The biaxial strain in the (001) plane required for a target minimum direct gap of AlGa2BN4 (P-42m)

Calculations with r2SCAN+D4 in VASP are used to find the biaxial strain in the (001) plane that brings the minimum direct gap of AlGa2BN4 (P-42m) to 3.339 eV, within 0.005 eV. The geometries used here had been relaxed with PBEsol. Calculations are available only at the following settings: 0, +0.75, +1.5 and +2.25 %.

A first run is made at +1.5 %. It gives 3.309 eV. The value is too low. With only one run the direction is unknown, so a second run follows at +0.75 %, giving 3.341 eV. This is within the tolerance, which ends the search after two runs.